The search covers 13 crystals of three elements. Target: an effective electron mass of 0.08 mₑ, tolerance 0.02 mₑ. Each candidate is calculated separately with LDA in GPAW 26.7.0.

Known minimum direct gaps of the candidates, from earlier calculations, are as follows.

```
candidate	minimum direct gap (eV)
In2IBr (Cm)	0.6
LiNbS2 (P6_3/mmc)	1.6
GaInSe2 (P-3m1)	0.4
MgHgS2 (P3m1)	0.8
BiClO (P4/nmm)	2.9
MgZnO2 (R-3m)	3.2
MoTeSe (P-3m1)	1.3
InB3N4 (P-43m)	3.5
BaLiBi (P6_3/mmc)	0.5
Rb2PtC2 (P-3m1)	1.1
SiSnC2 (P-6m2)	0.7
CsYS2 (R-3m)	2.4
HfNiSn (half-Heusler)	1.1
```

The choice of candidate follows a trend seen in earlier results for crystals of three elements. There, a larger minimum direct gap mostly comes with a larger effective electron mass. Candidate 1: BaLiBi. Result: 0.30 mₑ. Since the value exceeds the target, GaInSe2 is chosen next for its smaller minimum direct gap of 0.4 eV. Result: 0.07 mₑ. This crystal satisfies the requirement, so no further candidates are checked. Total: two runs.